In this example we wanted to know at which pressure the band gap of C (diamond) reached 5.57 eV, within 0.01 eV. We answered this with G0W0@PBE calculations in VASP. We did not relax the structures in this step. They had already been relaxed with PBEsol. We restricted ourselves to 0, 5, 10, 15 and 20 GPa, because no calculations could be carried out at any other setting.

We began with a run at 15 GPa, which gave 5.63 eV. Too high. One run did not tell us the direction, so we made a second one at 10 GPa and got 5.60 eV.

Using a linear estimate from the last two runs, we expected the target at about 5.0 GPa. The run at 5 GPa, the nearest available setting, gave 5.57 eV. This was within the tolerance, so the search stopped here.